At which biaxial strain in the (0001) plane does the volume per atom of SnS2 (CdI2 type) reach 21.450 Å³, within 0.020 Å³? Calculations with LDA in CP2K 2026.2 are used to find out. For this, the options are -1, -0.5, 0, +0.5 and +1 %, with nothing outside that list.

At 0 %, the first result is 21.416 Å³. The value so far is too low. Since stretching a crystal usually gives it more volume, the next run uses +1 %, which gives 21.573 Å³. Since the target falls between the results at 0 % and +1 %, we try +0.5 %, which lies in between. The result is 21.496 Å³. The search ends without a match. The target of 21.450 Å³ falls between the results for the neighbouring settings 0 % and +0.5 %, and both miss the tolerance. 0 % comes closest with 21.416 Å³. Interpolating linearly puts the target at roughly +0.21 %.